Candidates from crystals of space group I4_1/amd that contain oxygen with a target Debye temperature

Candidates: 10 crystals of space group I4_1/amd that contain oxygen. Target: a Debye temperature of 719 K, within 10 K. Method PET-OMAD-S, code UPET 0.3.1, one candidate per run.

The table lists the mean nearest-neighbour distance of every candidate, taken from earlier calculations.

\begin{tabular}{lr}
\hline
candidate & mean nearest-neighbour distance (Å) \\
\hline
YVO4 & 1.8038 \\
YAsO4 & 1.8171 \\
InPO4 & 1.6645 \\
CaWO4 & 1.8776 \\
TiO2 & 1.9264 \\
YTaO4 & 1.9173 \\
BaCu2O2 & 1.9803 \\
SrCu2O2 & 1.9493 \\
ScPO4 & 1.6489 \\
ScAsO4 & 1.7908 \\
\hline
\end{tabular}

In earlier results for crystals of space group I4_1/amd that contain oxygen, the Debye temperature is mostly lower when the mean nearest-neighbour distance is larger. This is used to choose the next candidate.

1. Starting with YVO4 gives a Debye temperature of 481 K.
2. Since the value is below the target, a candidate with a smaller mean nearest-neighbour distance follows: InPO4, at 1.6645 Å. Result: 516 K.
3. The value is below the target, so ScPO4 comes next. Its mean nearest-neighbour distance, 1.6489 Å, is smaller, and its result is 721 K.

It matches the target of 719 K. Search complete after three runs.